The pressure required for Sc (hcp) to have a c-axis phonon-limited resistivity at 300 K of 32.90 μΩ cm, within a tolerance of 0.10 μΩ cm, is found through a series of r2SCAN calculations in the unnamed plane-wave code. Calculations are available only at the settings 0, 1.5, 3 and 4.5 GPa.

Starting at 0 GPa, the calculation returns 34.79 μΩ cm.

The value from the first run, made at the end of the available range, is too high. The search accordingly moves to the settings that remain on one side, beginning with 3 GPa, which gives 32.89 μΩ cm.

The target of 32.90 μΩ cm is thereby met within the tolerance, and the search ends after two runs.